Take AlAgSe2 (I-42d). Which pressure gives it a mean nearest-neighbour distance of 2.431 Å, to within 0.001 Å? We'll find out by running PBEsol in the unnamed code. We can't pick any setting we like. We can run at 0, 0.5, 1, 1.5 and 2 GPa, and only there.

The first run is at 1 GPa, and it gives 2.442 Å.

The last value was too high. We know pressure usually brings the atoms closer together. That tells us the side to search. 2 GPa is next, and it gives 2.431 Å. That is close enough to 2.431 Å. The search is done after two runs.